## A crystal with a set density, sought among crystals that contain aluminium

Which of 10 crystals that contain aluminium has a density of 6.130 g/cm³, to within 0.200 g/cm³? To answer this, the density is calculated for one candidate at a time, with revTPSS in VASP.

For each candidate we already know the mean atomic mass, as listed below.

```
candidate    structure  mean atomic mass (u)
Y2AlIn3N6           Cm                  52.8
AlInP2             R3m                  50.9
Y3AlInN5           R3m                  47.9
Al4SbAs2P          R3m                  51.3
AlGa2InO6           R3                  37.7
TaAlPb2O6       P4/mmm                  71.8
TiAl12            Im-3                  28.6
Al2AsP           P-4m2                  40.0
AlInP2           P-4m2                  50.9
AlN        zinc blende                  20.5
```

Within crystals that contain aluminium, earlier calculations suggest that a higher mean atomic mass usually comes with a higher density. That tendency guides which candidate is tried next.

We start with TaAlPb2O6. Its density is 9.686 g/cm³. That is too high, so the next candidate is a crystal with a lower mean atomic mass: Y3AlInN5, whose mean atomic mass is 47.9 u. It gives 6.110 g/cm³. This crystal is therefore the one we were looking for, and no further candidates need checking.